## Finding a crystal with a chosen band gap among crystals of 5 elements

Which of 9 crystals of 5 elements has a band gap of 2.7 eV, within 0.1 eV? To find out, we calculate the band gap of one candidate after another with WC in SIESTA 5.4.2. Before these calculations, all structures were relaxed with PBE.

Each candidate's mean atomic mass, which is known beforehand, is given below.

```
candidate       structure  mean atomic mass (u)
LiFe3Co3Si3Ge         R3m                 46.20
Sc2AlGaIn2N6         Pmm2                 41.69
Al2Ga2InAs4P           Cm                 63.89
Zn3Al2GaTl3O12         Cm                 53.57
BaNaSnBiO6          F-43m                 58.40
SrTiNbSnO6          F-43m                 44.31
SrCaZrTiO6            I-4                 36.28
SrCrCdBiSe6         F-43m                 93.48
SrCaZrTiO6          F-43m                 36.28
```

The choice of candidates is guided by earlier results for crystals of 5 elements, in which a higher mean atomic mass mostly came with a smaller band gap.

The first candidate is Zn3Al2GaTl3O12, and its band gap comes out as 0.6 eV. That is below the target, so we choose SrCaZrTiO6 (I-4), whose mean atomic mass of 36.28 u is lower. It gives 2.7 eV. It matches the target of 2.7 eV within the tolerance, and the search stops after two runs.